Using VASP 6.6.1 with PBEsol, we search for the biaxial strain in the (001) plane giving ZrTi3Si3Ge (Pm) a density of 5.09 g/cm³, within 0.01 g/cm³. The available settings are -2.4, -1.2, 0, +1.2 and +2.4 %, and runs are limited to these.

First, at 0 %: 5.23 g/cm³.

Next comes +2.4 %, chosen because stretching a crystal usually lowers its density and the value so far is too high. This run gives 5.09 g/cm³.

Since this falls within the tolerance, no further run is needed.